# Finding the biaxial strain in the (001) plane at which Si2CN4 (Aea2) reaches a target band gap

The question is at which biaxial strain in the (001) plane the band gap of Si2CN4 (Aea2) reaches 4.895 eV, within 0.003 eV. We answer it with SCAN calculations in VASP 6.6.1. The crystal structures were relaxed beforehand with PBE, a different method from the one used here. Any run has to use one of 0, +1.2, +2.4 and +3.6 %. Settings in between are not available.

Starting from +1.2 %, we obtain 4.886 eV. Too low, and with a single point the direction is unclear. A second run at +3.6 % gives 4.661 eV.

We stepped the wrong way, so we turn around to 0 %. The result is 4.893 eV. The result matches 4.895 eV within the tolerance, which ends the search after three runs.